The aim here is to find the biaxial strain in the (001) plane at which C (diamond) has a volume per atom of 5.754 Å³ to within 0.030 Å³. We address this with revPBE in ABINIT. Runs are available at -3, -1.5, 0, +1.5 and +3 % and at no other settings.

The first run, at −1.5 %, gives 5.593 Å³. The value so far is too low. Since stretching a crystal usually gives it more volume, the next run moved to +1.5 %, which gave 5.897 Å³.

Following a straight line through the two most recent runs, we expect the target around +0.1 %. At 0 %, the nearest available setting, we obtain 5.744 Å³. This is within the tolerance of the target value, so the search ends here after three runs.